The runs below seek the pressure at which Pt3Sn (Cu3Au type) has a density of 18.76 g/cm³, within 0.03 g/cm³. All of them were carried out with PBEsol in the unnamed code. The settings available for runs are 0, 2, 4 and 8 GPa, and each run uses exactly one of them.

Starting at 0 GPa, the value obtained is 18.18 g/cm³. The result up to here was too low. Given that pressure raises the density, the appropriate next setting was 4 GPa, and it gave 18.48 g/cm³.

According to a linear estimate based on the last two runs, the target is reached at about 7.7 GPa. The nearest available setting is 8 GPa, where the result is 18.77 g/cm³. This meets the target of 18.76 g/cm³ within the tolerance, and the search stopped after three runs in total.

All of the runs discussed so far are collected in the following table, in the order in which they were made.

```
pressure (GPa)  density (g/cm³)
0                         18.18
4                         18.48
8                         18.77
```